Biaxial strain in its plane as a handle on the ionisation energy of Re2WMo2S10 (single layer)

I looked for the biaxial strain in its plane that brings the ionisation energy of Re2WMo2S10 (single layer) to 4.640 eV, within 0.010 eV, using AM05 in SIESTA. Before these calculations, the structures had been relaxed with PBE, which is another method. Runs are limited to 0, +1.2, +2.4 and +3.6 %, and no other settings are available.

At +1.2 %, the first calculation comes out at 4.730 eV. The value is above the target, but a single run doesn't show the direction. A second run at 0 % gives 4.639 eV. That sits within the tolerance of the target, so no further runs are needed. Total: two runs.